# Finding a crystal with a chosen substitution energy among point defects in crystals that contain silicon

We look for a substitution energy of 5.8 eV, within 0.1 eV, among 10 point defects in crystals that contain silicon. The candidates are calculated one after the other with r2SCAN, run in VASP.

The change in volume per atom of each candidate has been calculated before. These results are collected below.

| candidate | crystal structure | defect | change in volume (%) |
|---|---|---|---|
| Si3C | R3m | Mg-doped, cell of 28 atoms | 1.3 |
| SiGe2 | Pm | B-doped, cell of 24 atoms | -3.4 |
| CrSi2 | P6_422 | P-doped, cell of 27 atoms | 0.1 |
| Si | diamond | N-doped, cell of 54 atoms | -2.2 |
| NaAlSi | P4/nmm | Zn-doped, cell of 24 atoms | 0.5 |
| SiGeO4 | Cmmm | Bi-doped, cell of 24 atoms | 8.2 |
| SiB3 | Imma | Ge-doped, cell of 32 atoms | 3.4 |
| SiC | P6_3mc | Rh-doped, cell of 32 atoms | 1.6 |
| TaSiC2 | P3m1 | In-doped, cell of 36 atoms | 0.7 |
| SiGe3O8 | C2 | In-doped, cell of 24 atoms | 4.6 |

In earlier results for point defects in crystals that contain silicon, crystals with a larger change in volume per atom mostly show a higher substitution energy. The choice of candidate follows this trend.

We start the search with In-doped TaSiC2 and obtain 1.2 eV.

We are below the target, so the next crystal should have a larger change in volume per atom. Bi-doped SiGeO4 fits, with 8.2 %, and gives 5.8 eV.

This crystal meets the target of 5.8 eV. The search took two runs.